The task is to find a crystal with a density of states near the Fermi level of 0.45 states/eV per atom, within 0.03 states/eV per atom, among 10 crystals of space group F-43m. Calculations run one by one with rSCAN in VASP. The crystal structures were relaxed beforehand with PBE.

The mean atomic mass is already known for every candidate:

| candidate | mean atomic mass (u) |
|---|---|
| InCuPtSn | 123 |
| TiTaNi4 | 77 |
| MgAu4Sn | 155 |
| HfPd5 | 118 |
| TiPd5 | 97 |
| ScTaMo4 | 102 |
| CuPdPtSn | 121 |
| ZrPd5 | 104 |
| ScTaV4 | 72 |
| TiTaRu4 | 106 |

The search relies on earlier results for crystals of space group F-43m. In these, the density of states near the Fermi level is mostly lower where the mean atomic mass is higher.

The first candidate is ZrPd5. Its density of states near the Fermi level comes out as 0.69 states/eV per atom. Too high. So the next pick has a higher mean atomic mass. HfPd5, with 118 u, gives 0.67 states/eV per atom. The value is too high, so the search moves to a higher mean atomic mass. InCuPtSn has 123 u, and its result is 0.48 states/eV per atom. Done. InCuPtSn, with 0.48 states/eV per atom. Total: three runs.